Looking for the right volume per atom among crystals of four elements

Out of 10 crystals of four elements, which one has a volume per atom of 16.217 Å³, within 0.600 Å³? We calculate volume per atom one candidate at a time with PBEsol in GPAW 26.7.0.

What we do know up front is the mean atomic mass of every candidate:

```
candidate,structure,mean atomic mass (u)
InAg7AuBi,Pm,127.6
MgZnSeS,P4/mmm,50.2
AlIn2Sb2P,Cm,88.5
Cu4SiGeTe6,Cm,93.4
MnIn4FeO8,F-43m,49.9
MgZn2CdO4,Pm,41.4
CoAg2SnS4,I-42m,65.2
CsRbGeI6,F-43m,116.9
LaCrAsO,P4/nmm,70.5
Zn3HgTeS3,Cm,77.6
```

Here's a helpful pattern: among crystals of four elements, the mean atomic mass and the volume per atom tend to rise together. A higher mean atomic mass mostly means a larger volume per atom. First up is MgZn2CdO4: 12.803 Å³. This is too low. A crystal with a higher mean atomic mass is next. This is MgZnSeS, with a mean atomic mass of 50.2 u. It gives 17.947 Å³. A straight line through the last two results puts the target at a mean atomic mass of about 47.2 u. The closest remaining candidate is MnIn4FeO8, at 49.9 u, and it gives 12.965 Å³. Think of it as a window on mean atomic mass, from 49.9 u up to 50.2 u. The results so far, together with the rule behind the search, say the crystal for 16.217 Å³ belongs in there. No candidate we still have untried is inside the window. MgZnSeS is the closest, with 17.947 Å³.